## Biaxial strain in the (001) plane as a route to a target mean nearest-neighbour distance in NiIrSiGe (Pm)

Which biaxial strain in the (001) plane gives NiIrSiGe (Pm) a mean nearest-neighbour distance of 2.3740 Å, within 0.0006 Å, is determined here by calculations with PBE in SIESTA. Runs could be performed at -2.25, -1.5, -0.75 and 0 % and at no other settings.

Starting at 0 %, the value obtained is 2.3820 Å.

The value so far was too high. Since stretching a crystal usually moves its atoms apart, the next run moved to -1.5 %, which gave 2.3742 Å.

The result falls within the tolerance, which concluded the search.